To find the share of O replaced by N at which TiIrO4 (Cmmm) has a lattice parameter c of 3.0511 Å, within 0.0010 Å, a series of PBEsol calculations was run in the unnamed plane-wave code. Only the settings 0, 3.12, 6.25 and 12.5 % were available for the runs.

A first calculation at 3.12 % returns 3.0544 Å. To learn which way the value moves, a second run is made at 6.25 %, since the result so far is too high. This run gives 3.0515 Å. That value is close enough to the target of 3.0511 Å, and no further runs are needed.